### Finding the biaxial strain in the (001) plane that gives ThPt2Ge2 (P4/nmm) a target volume per atom

Here I determine, with r2SCAN+D3(BJ) calculations in the unnamed code, the biaxial strain in the (001) plane at which ThPt2Ge2 (P4/nmm) has a volume per atom of 18.65 Å³ within 0.02 Å³. My calculations cover -1, 0, +1 and +2 % and nothing else.

My first run is at 0 % and yields 18.79 Å³. The last result was too high. Since stretching a crystal usually gives it more volume, the target lies toward -1 %, and that run gave 18.65 Å³. This falls within the tolerance, so I ended the search.